# Finding the share of Zn replaced by Mg that gives Zn3Al2Si3N8 (Pm) the wanted formation energy

The task here is to find the share of Zn replaced by Mg at which Zn3Al2Si3N8 (Pm) has a formation energy of −1.23 eV/atom, allowing 0.01 eV/atom either way. The calculations use PBEsol in VASP 6.6.1. The settings at which I am able to carry out runs are 0, 33.3, 66.7 and 100 %.

A run at 0 % comes first, and it yields −0.96 eV/atom. Since I began at an extreme setting and the value was too high, every remaining candidate lies on one side of it. I therefore move to 66.7 % and obtain −1.14 eV/atom. The change was in the right direction, though not large enough. A run further on, at 100 %, yields −1.22 eV/atom. The result is close enough to the target, so I end the search after three runs.

To close, I list the runs described above in the table below, kept in the order in which I ran them.

```
share replaced (%)	formation energy (eV/atom)
0	-0.96
66.7	-1.14
100	-1.22
```